Among 12 crystals of four elements, one with a longitudinal speed of sound of 7.36 km/s, within 0.10 km/s, is sought. Candidates are calculated one at a time with SevenNet-0 in SevenNet 0.13.0. Earlier calculations give the volume per atom of each candidate:

| candidate | structure | volume per atom (Å³) |
|---|---|---|
| Ti2SiGeO8 | C2/m | 9.78 |
| TaVSi2Ge2 | C2 | 14.87 |
| Al12SbAs2P9 | Cm | 21.77 |
| SrY2B2O7 | R32 | 18.74 |
| Na3Li2ReO6 | C2 | 11.21 |
| NaLi7HfO6 | P1 | 9.76 |
| Mg2Ti3GaO8 | R-3m | 11.12 |
| In6SbAs2P3 | P31m | 28.94 |
| Sr2TiN2F2 | I4/mmm | 15.05 |
| IrRuSiGe | Pmn2_1 | 14.68 |
| MgZn2CdO4 | I-42m | 13.44 |
| La2Ti3PdO10 | I-4m2 | 12.64 |

Among crystals of four elements, a larger volume per atom mostly goes with lower values of longitudinal speed of sound, according to earlier results. The search uses this.

1. The first result, for MgZn2CdO4, is 5.64 km/s.
2. Too low. Moving to a smaller volume per atom, the next candidate is Ti2SiGeO8 (9.78 Å³), which yields 8.99 km/s.
3. Through the last two results, a straight line meets the target near a volume per atom of 11.56 Å³. Na3Li2ReO6, with 11.21 Å³, is closest of those left and gives 4.89 km/s.
4. The value is too low, so Mg2Ti3GaO8 is tried next for its smaller volume per atom of 11.12 Å³. It gives 7.34 km/s.

This crystal is the one looked for, found after four runs.